At which pressure does the band gap of AuBr (I4_1/amd) reach 2.052 eV, within 0.070 eV? HSE06 calculations in PySCF answer this. Structures used here come from an earlier relaxation with PBE. The answer is limited to the computed settings, which are 0, 2, 4 and 6 GPa.

Starting at 0 GPa, the run gives 2.703 eV. Because the first run, at the end of the range, gave too high a value, all remaining candidates lie on one side. The next is 4 GPa, with a result of 1.537 eV.

Drawing a straight line through the last two runs puts the target near 2.2 GPa. The closest available setting is 2 GPa, which gives 2.008 eV. The result meets the target of 2.052 eV within the tolerance. The search is complete.

The table below gives every run in the order it was made.

| pressure (GPa) | band gap (eV) |
|---|---|
| 0 | 2.703 |
| 4 | 1.537 |
| 2 | 2.008 |